Among 12 films that contain magnesium, we calculate the ionisation energy of one candidate at a time with PBE0@PBE in GPAW 26.7.0, looking for one within 0.10 eV of 5.07 eV. These calculations start from structures that had already been relaxed with another method, PBEsol. From previous calculations, the candidates have these values of band gap:

```
candidate         crystal structure    film  band gap (eV)
Mg3P2(11-20)                  P-3m1  10.3 Å          2.151
MgCdSe2(110)                  I-42d  17.0 Å          3.391
MgZn2SeS2(11-20)               P3m1   5.9 Å          4.304
Sr2MgB2O6(100)                 C2/m   3.9 Å          4.888
Sr2MgH6(10-10)                P-3m1   4.7 Å          2.644
MgTa2O6(001)               P4_2/mnm  18.4 Å          5.396
MgSiN2(010)                  Pna2_1  16.2 Å          5.079
MgSnO2(010)                  P2_1/m   7.0 Å          3.467
MgZnTe2(11-20)                  R3m   8.8 Å          3.631
Mg2ZnO3(001)                 I4/mmm  19.0 Å          4.777
CsMgCl3(10-10)             P6_3/mmc   6.2 Å          7.065
Mg3Zn2O5(001)                  Immm  15.0 Å          3.768
```

Among films that contain magnesium, a larger band gap has mostly gone together with a higher ionisation energy in earlier results. That helps decide which candidate to try.

We start with MgZn2SeS2(11-20), which comes out at 7.07 eV. The value lies above the target. A crystal with a smaller band gap should help, so Mg3P2(11-20) (2.151 eV) is next, giving 5.13 eV. With this result, the search is over: this is the crystal we wanted, found after two runs.